### Determination of the pressure at which AlGa5AsP5 (Cm) attains a target mean nearest-neighbour distance

The aim is to find the pressure at which the mean nearest-neighbour distance of AlGa5AsP5 (Cm) equals 2.285 Å to within 0.001 Å. Calculations were performed with LDA in VASP 6.6.1. The computed settings are restricted to 0, 0.5, 1 and 1.5 GPa.

The initial calculation at 0 GPa yields 2.297 Å. Because pressure usually brings the atoms closer together and the present value is too high, setting 0.5 GPa was taken next. It gave 2.293 Å. From a straight line through the previous two runs, the target is expected at about 1.50 GPa. The next run was therefore made at 1.5 GPa and gives 2.285 Å. This value lies within the tolerance of the target, and the search stops here.